Suppose we want the density of Lu2Zn17 (R-3m) to be 8.285 g/cm³, within 0.020 g/cm³. At which biaxial strain in the (0001) plane does this happen? We find out through calculations with r2SCAN, run in the unnamed plane-wave code. Only 0, +0.8, +1.6 and +2.4 % are available as settings for the runs, and any answer must be chosen from among them.

Our first calculation, at 0 %, yields 8.432 g/cm³.

Because the current value is too high, we need to push it the other way. Here a basic physical fact helps: stretching a crystal usually lowers its density. Following it, we choose +0.8 % and obtain 8.333 g/cm³.

Since the direction was right but the distance too small, the next run is at +2.4 %, which yields 8.135 g/cm³.

Since the results at +0.8 % and +2.4 % fall on either side of the target, we try +1.6 %, a setting between the two, and get 8.234 g/cm³.

The target 8.285 g/cm³ lies between the results for +0.8 % and +1.6 %, which are neighbouring settings, yet neither result falls within the tolerance. The closer of the two is +0.8 %, with 8.333 g/cm³. A straight line between the two results would reach the target at about +1.19 %.